Among 11 crystals of space group Cmmm, we look for a formation energy of −2.87 eV/atom, allowing 0.10 eV/atom. Candidates are calculated one after another with LDA in SIESTA. From earlier calculations, the candidates have the following values of mean nearest-neighbour distance.

\begin{tabular}{lr}
\hline
candidate & mean nearest-neighbour distance (Å) \\
\hline
FeNiPt2 & 2.5961 \\
AuRh3 & 2.7100 \\
TiIrO4 & 1.9529 \\
Zr3HfS4O4 & 2.2152 \\
NbCo2Mo & 2.6027 \\
HfW3S4O4 & 2.1265 \\
Co2WMo & 2.5847 \\
ZrGeO4 & 1.9403 \\
CaZn4Cu & 2.5757 \\
AuPt3 & 2.7712 \\
TiNbSi2 & 2.5484 \\
\hline
\end{tabular}

We are guided by a trend from earlier results for crystals of space group Cmmm: a larger mean nearest-neighbour distance mostly comes with a higher formation energy. FeNiPt2 comes first, and its formation energy is −0.15 eV/atom. The result is above the target. Next is ZrGeO4, with a smaller mean nearest-neighbour distance of 1.9403 Å, giving −2.82 eV/atom. That matches the target of −2.87 eV/atom, so this is the crystal sought.